## A target maximum zone-centre phonon frequency without LO shift among crystals of space group R-3

The aim is to find, among 10 crystals of space group R-3, one with a maximum zone-centre phonon frequency without LO shift of 351.96 cm⁻¹, to within 10.00 cm⁻¹. The maximum zone-centre phonon frequency without LO shift is calculated with r2SCAN in the unnamed plane-wave code, one candidate at a time.

Below is the volume per atom of each candidate, taken from earlier calculations.

| candidate | volume per atom (Å³) |
|---|---|
| TeSO6 | 9.470 |
| NbGaCl6 | 27.544 |
| C | 5.625 |
| TiZnF6 | 12.913 |
| MgGeO3 | 9.695 |
| ZnGeO3 | 9.862 |
| TaNbAg2O6 | 12.117 |
| CaPbO3 | 14.457 |
| MgHfF6 | 15.701 |
| LiBiO3 | 12.433 |

For crystals of space group R-3, earlier data link a larger volume per atom to a lower maximum zone-centre phonon frequency without LO shift in most cases, and this steers the selection.

First comes TeSO6. Its maximum zone-centre phonon frequency without LO shift is 827.73 cm⁻¹.

As the value is above the target, MgHfF6 is chosen next for its larger volume per atom of 15.701 Å³. It yields 668.08 cm⁻¹.

That is too high. The next candidate has a larger volume per atom: NbGaCl6 (27.544 Å³), which gives 352.88 cm⁻¹.

That matches the target of 351.96 cm⁻¹ within the tolerance, so this is the crystal looked for, found after three runs.